Target shortest interatomic distance for HfC (rock salt): scan of biaxial strain in the plane normal to [111]

Which biaxial strain in the plane normal to [111] gives HfC (rock salt) a shortest interatomic distance of 2.321 Å within 0.002 Å? Runs with PBEsol in the unnamed plane-wave code answer this. Calculations can be run at -2.08, -0.83, 0, +0.83 and +1.67 % and at no other settings.

Starting at 0 %, the result is 2.304 Å. As stretching a crystal usually moves its atoms apart, a value that is too low points to +1.67 %. That run gives 2.322 Å. That matches 2.321 Å within tolerance, and the search stops here, after two runs. Interpolating between runs gives about +1.577 % for exactly 2.321 Å.